Using PET-MAD-S 1.6 in UPET, I searched for the strain along [111] under uniaxial stress at which HfRu (CsCl type) has a volume per atom of 17.18 Å³, to within 0.01 Å³. The available runs cover -1.5, 0, +1.5 and +3 % and nothing in between.

At −1.5 % the result is 16.89 Å³. At this point the value was too low, and it is known that stretching a crystal usually gives it more volume. Following that, I tried +1.5 %, which gave 17.08 Å³. A linear estimate gives about +3.1 %. The nearest available setting is +3 %, and there the value is 17.18 Å³. This lies close enough to the target of 17.18 Å³, and I stopped after three runs.